This search looks for the biaxial strain in the (001) plane giving PbSe (rock salt) a minimum direct gap of 0.28 eV, with a tolerance of 0.01 eV. Each run is a PBE calculation in CP2K. The set-up allows -1.6, -0.8, 0, +0.8 and +1.6 % only, so any answer has to come from one of these.

Starting at 0 %, the result is 0.32 eV. That is too high, and one run does not show which way to go, so a second run is made at −0.8 %. It gives 0.28 eV. That is within the tolerance of the target, so the search stops here after two runs.